### Dependence of the maximum zone-centre phonon frequency without LO shift of WS2 (single layer) on strain along the line at right angles to a shortest lattice vector under uniaxial stress

For WS2 (single layer), we seek the strain along the line at right angles to a shortest lattice vector under uniaxial stress giving a maximum zone-centre phonon frequency without LO shift of 441.7 cm⁻¹, with a tolerance of 0.4 cm⁻¹, from GFN1-xTB calculations carried out in tblite 0.8.0. Calculations are available only at 0, +0.8, +1.6 and +3.2 %.

Starting at 0 %, we obtain 450.0 cm⁻¹. At the extreme setting the first result was too high, which leaves settings on one side only. The next run, at +1.6 %, gave 445.8 cm⁻¹. Drawing a straight line through the last two results gives about +3.16 % for the target. At +3.2 %, the nearest setting available, the result is 441.6 cm⁻¹. The result meets the target of 441.7 cm⁻¹ within the tolerance, ending the search after three runs.

All runs are collected in the table below, in the order of execution.

| strain (%) | max. phonon at Γ, no LO shift (cm⁻¹) |
|---|---|
| 0 | 450.0 |
| 1.6 | 445.8 |
| 3.2 | 441.6 |